Finding the strain along [110] under uniaxial stress that gives SrCu2O2 (I4_1/amd) a chosen uniaxial stress

We want to find the strain along [110] under uniaxial stress at which SrCu2O2 (I4_1/amd) has a uniaxial stress of 1.016 GPa, to within 0.100 GPa. The calculations are done with r2SCAN+D4 in the unnamed code. For this question, only the settings -1.6, -0.8, +0.8 and +1.6 % are open to us in the runs.

The starting point is +0.8 %, with a result of 0.483 GPa.
Known from physics: more stretching needs more tensile stress. With the current value too low, the search moves to +1.6 % and obtains 0.951 GPa.
The result is within the tolerance, which completes the search. In total we made two runs.